We want the biaxial strain in the (0001) plane at which GaAlN2 (P3m1) has a density of 4.84 g/cm³, to within 0.02 g/cm³. The runs below use PBEsol in VASP 6.6.1. Keep in mind that the calculations are available at -3, -1.5, 0, +1.5 and +3 % and at no other settings.

We start at 0 %. This gives 4.74 g/cm³. The current value is too low, and stretching a crystal usually lowers its density. This points to −1.5 % as the next setting. The run gives 4.85 g/cm³. This is acceptably close to the target of 4.84 g/cm³, so the search is complete. Exactly 4.84 g/cm³ corresponds, by interpolation between the runs, to about −1.36 %.